Finding the biaxial strain in the (001) plane that gives HoAuSn (half-Heusler) a chosen mean nearest-neighbour distance

The aim here is to find the biaxial strain in the (001) plane at which the mean nearest-neighbour distance of HoAuSn (half-Heusler) reaches 2.8880 Å, to within 0.0020 Å. This was done with calculations using PBEsol in VASP. For this part of the report, the only settings that could be modelled were 0, +1, +2 and +3 %.

Starting at +3 % gives a value of 2.9225 Å. It is known that stretching a crystal usually moves its atoms apart. As the result up to this point was too high, this pointed towards +2 %, which gave 2.9101 Å. A linear estimate based on the last two runs gives about +0.2 %. The nearest available setting is 0 %, and there the result is 2.8879 Å. This lies close enough to the target of 2.8880 Å, and the search was therefore stopped after three runs.